Goal: the biaxial strain in the (0001) plane at which Nb2W (P-3m1) has a minimum optical phonon frequency of 144.5 cm⁻¹, within 0.5 cm⁻¹. Calculations with PBE in the unnamed code. Choice of setting is restricted to -0.5, 0, +0.5 and +1 %.

At +1 % the result is 138.0 cm⁻¹. Value too low at the extreme setting of the first run. That leaves settings on one side only. Next: 0 %, giving 144.8 cm⁻¹.

That meets the target of 144.5 cm⁻¹ within tolerance after two runs. Search complete. An interpolation between runs puts exactly 144.5 cm⁻¹ at about +0.044 %.